Tuning the Fermi velocity of Nb (bcc) by pressure

This search concerned the pressure needed for Nb (bcc) to reach a Fermi velocity of 5.751 ×10⁵ m/s, within 0.020 ×10⁵ m/s. The Fermi velocity was calculated with PBE, using Quantum ESPRESSO 7.5. Only the settings 0, 4, 8 and 16 GPa were available for the runs.

At 16 GPa, the first run gave 5.951 ×10⁵ m/s.

At the outermost setting the value was too high. This left the settings on one side only, and of these 8 GPa was taken next. It gave 5.755 ×10⁵ m/s. The result lay within the tolerance of the target, so the search for 5.751 ×10⁵ m/s was complete after two runs.